Here the biaxial strain in the (11-20) plane serves as the setting to be tuned. The goal is a mean nearest-neighbour distance of 2.1251 Å for TlBAsP (R3m), within 0.0020 Å, as calculated with PBEsol in the unnamed code. Each calculation must use one of the settings -3, -2, -1 and 0 %. Settings outside this list are not available.

The first run, at -3 %, gives 2.1140 Å.

It is known that stretching a crystal usually moves its atoms apart. With the current value too low, this fixes the side on which the next setting lies. The run at -2 % gave 2.1248 Å.

This result lies within the tolerance, so the search ends here.